I was looking for one among 10 crystals of space group P3m1 that contain sulfur with an elastic constant C11 of 94.62 GPa, to within 1.00 GPa. Each candidate was calculated in turn in UPET 0.3.1 using PET-OMat-S+D3(BJ).

Values of formation energy for all candidates were available from earlier calculations, as follows:

```
candidate      formation energy (eV/atom)
TiSn2Se5S                         -0.6173
Ga4Se3S                           -0.5904
Zr3HfSe7S                         -1.3852
Ga2AgSbS5                         -0.4673
Al4TeSe2S                         -0.5829
Al3Ga5S8                          -0.8019
GeSn4Se5S5                        -0.3935
Al3GaIn4Se6S2                     -0.5782
Cd3HgSeS3                         -0.5228
Ga3InSe2S2                        -0.5936
```

I relied on a trend seen in earlier results for crystals of space group P3m1 that contain sulfur: a higher formation energy mostly came with a lower elastic constant C11.

My first pick was Al4TeSe2S, with a result of 88.83 GPa. Too low, so I moved to a lower formation energy and tried TiSn2Se5S, whose formation energy is -0.6173 eV/atom. The result was 107.55 GPa. Too high, so I moved to a higher formation energy and tried Ga4Se3S, whose formation energy is -0.5904 eV/atom. The result was 95.20 GPa. The result was within the tolerance, so the search among the crystals ended here after three runs.